The question is at which biaxial strain in the (100) plane the density of Ni4SiGe3 (Pm) reaches 7.61 g/cm³, within 0.01 g/cm³. I answer it with PBEsol calculations in GPAW. I can run the calculations at 0, +1, +2 and +3 % and at no other settings.

At +3 %, the first run comes out at 7.57 g/cm³.

So far the value comes out too low. I choose +2 % next because stretching a crystal usually lowers its density, and it gives 7.63 g/cm³. Although 7.61 g/cm³ falls between the results for the neighbouring settings +2 % and +3 %, neither of them comes within the tolerance, so the search ends without a match. Of the two, +2 % comes closest with 7.63 g/cm³, and interpolating linearly between them puts the target near +2.3 %.